For BaZrAl2O6 (P4/mmm), the pressure was sought at which the calculated lattice parameter c equals 7.3197 Å within 0.0200 Å. All runs used optB88-vdW in VASP 6.6.1. Only the settings 0, 5, 10 and 20 GPa were accessible in the calculations.

The first run, at 0 GPa, gives 7.5041 Å. It is known that pressure usually shortens the lattice parameters. With the current value too high, 5 GPa is chosen next and yields 7.4385 Å. A straight line through the last two runs reaches the target at about 14.1 GPa. The nearest available setting is 10 GPa, which gives 7.3810 Å. Next, 20 GPa is chosen as the available setting nearest to 15.3 GPa, where a straight line through the last two results meets the target. It gives 7.2831 Å. No available setting meets the target. Between the neighbouring settings 10 GPa and 20 GPa the results bracket 7.3197 Å, but both lie outside the tolerance. Linear interpolation gives about 16.3 GPa for the target, and the closest result is that of 20 GPa, at 7.2831 Å.